To find the strain along [001] under uniaxial stress that gives HfNbPb2O6 (P4/mmm) a mean nearest-neighbour distance of 2.190 Å (within 0.001 Å), we ran a series of PBEsol calculations in the unnamed code. For this question, the choice is limited to -1, -0.5, 0, +0.5 and +1 %, since those are the only settings at which runs are possible.

A first calculation at 0 % returns 2.196 Å. At this point the result is too high. It is known that stretching a crystal usually moves its atoms apart. Following that, the next run uses −1 %, and the value there is 2.191 Å. This is acceptably close to the target of 2.190 Å, so the search is complete.